# Determination of the biaxial strain in the (111) plane at which AlN (zinc blende) attains a prescribed volume per atom

At which biaxial strain in the (111) plane does the volume per atom of AlN (zinc blende) come to 10.33 Å³, within 0.03 Å³? Calculations with PET-OMAD-S, carried out in UPET 0.3.1, are used to answer this. Calculations can be carried out only at the following settings: -2, -1, 0, +1 and +2 %.

A first run is made at 0 %. It gives 10.50 Å³. It is known that stretching a crystal usually gives it more volume. As the value so far is too high, the next setting lies on the side this indicates, and the run at -2 % gives 10.17 Å³. Drawing a straight line through the last two points puts the target near -1.0 %. The next run is therefore made at -1 %, the nearest available setting, and gives 10.33 Å³. This result is acceptable within the tolerance, which ends the search.